The question is which share of Pd replaced by Ni gives Pd4SiGe3 (P2_1/m) a mean nearest-neighbour distance of 2.380 Å, allowing a deviation of 0.008 Å. I answer it with UPET 0.3.1, at the PET-OMat-S level. I can only run calculations at the following settings: 0, 25, 62.5, 75 and 100 %.

The first run, at 0 %, gives 2.502 Å. I began at an extreme setting, and the value came out too high. That leaves the settings on a single side, and of these I take 62.5 % next. The result is 2.402 Å. On a straight line through the last two runs the target lies at about 76 %, so I go to 75 %, the nearest setting on offer. It gives 2.381 Å. The result falls inside the tolerance, and I stop the search at this point.